Calculations with WC in Quantum ESPRESSO are used to find, among 11 crystals that contain rubidium, one whose volume per atom equals 49.94 Å³ within 1.00 Å³. One candidate is calculated at a time.

The mean atomic mass, known for all candidates, is given in the table below.

```json
[
  {"candidate": "RbBr", "structure": "rock salt", "mean atomic mass (u)": 83},
  {"candidate": "RbAlO2", "structure": "Fd-3m", "mean atomic mass (u)": 36},
  {"candidate": "Rb2Te", "structure": "antifluorite", "mean atomic mass (u)": 100},
  {"candidate": "Rb2LaAgCl6", "structure": "Fm-3m", "mean atomic mass (u)": 63},
  {"candidate": "Rb2Se", "structure": "antifluorite", "mean atomic mass (u)": 83},
  {"candidate": "Rb2O", "structure": "antifluorite", "mean atomic mass (u)": 62},
  {"candidate": "RbLaHf2O6", "structure": "P4/mmm", "mean atomic mass (u)": 68},
  {"candidate": "Rb2S", "structure": "antifluorite", "mean atomic mass (u)": 68},
  {"candidate": "Cs2RbAgF6", "structure": "Fm-3m", "mean atomic mass (u)": 57},
  {"candidate": "RbLaTi2O6", "structure": "P4/mmm", "mean atomic mass (u)": 42},
  {"candidate": "Rb2TaNbO6", "structure": "Fm-3m", "mean atomic mass (u)": 54}
]
```

The choice of candidate is guided by earlier results for crystals that contain rubidium: where the mean atomic mass is higher, the volume per atom is mostly larger as well. The first calculation, for Rb2O, yields 25.01 Å³. Since the result is below target, Rb2Te is chosen for its higher mean atomic mass of 100 u. It gives 50.17 Å³. As the result falls within the tolerance, this crystal is the one the search was for.